### Finding the share of P replaced by As at which Au2P3 (C2/m) reaches a wanted longitudinal speed of sound

This search targets a longitudinal speed of sound of 3.717 km/s (within 0.030 km/s) for Au2P3 (C2/m), varying the share of P replaced by As. All runs use PET-OMat-S in UPET 0.3.1. Runs can be performed at 16.7, 66.7, 83.3 and 100 %, but not at any intermediate setting.

Starting at 66.7 %, we obtain 3.286 km/s. This is too low, and one run does not show which way to go, so we try 100 %, which gives 3.108 km/s. Wrong direction. A run at 16.7 %, on the opposite side, gives 3.736 km/s. The result falls within the tolerance, and no further runs are needed. By interpolation, the setting for exactly 3.717 km/s is close to 18.8 %.